The aim is to find the strain along [0001] under uniaxial stress at which the mean nearest-neighbour distance of Al2AsP (R3m) comes to 2.430 Å, within 0.002 Å. Calculations with PBE in VASP 6.6.1 are used for this. The runs are restricted to the settings -1.5, 0, +1.5 and +3 %. Intermediate values cannot be computed.

At +1.5 %, the first calculation yields 2.421 Å. As stretching a crystal usually moves its atoms apart, and the present result is too low, the setting +3 % lies on the appropriate side. Its run gives 2.431 Å. This is within the tolerance, and the search ends here.